For AlBSbP (P3m1), we ask which pressure gives a volume per atom of 18.901 Å³, with a tolerance of 0.100 Å³, and answer it with PET-MAD-S 1.6 runs in UPET 0.3.1. Runs can be performed at 0, 3, 6, 9 and 12 GPa, but not at any intermediate setting.

At 0 GPa, the first result is 19.517 Å³.

The result so far is too high. Since pressure lowers the volume per atom, we move to 3 GPa, which gives 18.893 Å³. This lies within the tolerance, which completes the search.